Searching crystals of space group P-62m that contain nitrogen for a given lattice parameter a

A lattice parameter a of 4.5213 Å, to within 0.0200 Å, is wanted from among 10 crystals of space group P-62m that contain nitrogen. The lattice parameter a is worked out in VASP with LDA, one crystal at a time. Known in advance for every candidate is its mean atomic mass, given here.

| candidate | mean atomic mass (u) |
|---|---|
| TaN | 97.48 |
| Hf3Ti2MoN6 | 67.60 |
| B6AsN5 | 17.48 |
| Sc5GaN6 | 31.55 |
| B6SbN5 | 21.39 |
| ScBN2 | 20.95 |
| AlBN2 | 16.45 |
| GaBN2 | 27.14 |
| Hf3TiMo2N6 | 71.61 |
| B6PN5 | 13.82 |

Among crystals of space group P-62m that contain nitrogen, a higher mean atomic mass has mostly gone with a larger lattice parameter a in earlier results. The search uses this as a guide, within crystals of space group P-62m that contain nitrogen.

1. First candidate: Hf3Ti2MoN6. It gives 5.1571 Å.
2. Above the target, so the search moves to a lower mean atomic mass. Sc5GaN6, with 31.55 u, gives 6.2612 Å.
3. For Sc5GaN6, the result moved away from the target rather than towards it. Mean atomic mass is therefore not the whole story. The search continues. Since the value is too high, B6PN5 is chosen for its lower mean atomic mass of 13.82 u. Its result is 4.5341 Å.

This is the crystal that was looked for, so the search ends here.